Search over pressure for a set lattice parameter c in HfSn3O8 (I-42m)

Calculations with r2SCAN, run in VASP, are used to find the pressure at which HfSn3O8 (I-42m) has a lattice parameter c of 10.6390 Å to within 0.0100 Å. Runs can be performed only at 0, 2.5, 5, 7.5 and 10 GPa.

At 0 GPa, the first result is 10.7121 Å. 2.5 GPa is chosen next because the value is too high and pressure usually shortens the lattice parameters. It gives 10.6338 Å. That meets the target of 10.6390 Å within the tolerance, and the search stops after two runs.